This section looks at the lattice parameter c of SnO2 (rutile). We look for the share of Sn replaced by Si where it equals 2.7557 Å, within 0.0300 Å. All runs use PBE in ABINIT. The runs are limited to 0, 25, 50, 75 and 100 %.

We start at 0 %. The result is 3.2473 Å. The search started at one end of the range, and the result was too high. That leaves only the settings on one side. I chose 25 % for the next run. The result was 3.1067 Å. The last change was in the right direction. It was not enough, so we go on to 75 %. This gives 2.8426 Å. We draw a straight line through the last two results. It meets the target at about 91 %. So we run at 100 %, the closest available setting, and get 2.6894 Å. The settings 75 % and 100 % are neighbours. The target of 2.7557 Å lies between their results. Neither result is within the tolerance. The closest one is 100 %, with 2.6894 Å. A straight line between the two results reaches the target at about 89 %.